# Finding the biaxial strain in the (100) plane that gives Fe4Co3Pt (P4/mmm) a target in-plane stress

The question is which biaxial strain in the (100) plane brings the in-plane stress of Fe4Co3Pt (P4/mmm) to 3.02 GPa within 0.20 GPa. I calculate this with PBE in VASP. The available settings are -2, -1, +1 and +2 %, and I have no runs between them.

Starting at +1 %, I get 1.35 GPa.

The last result was too low. Since more stretching needs more tensile stress, the target lies toward +2 %, and that run gave 2.90 GPa.

That is close enough to the target of 3.02 GPa, and the search ends here.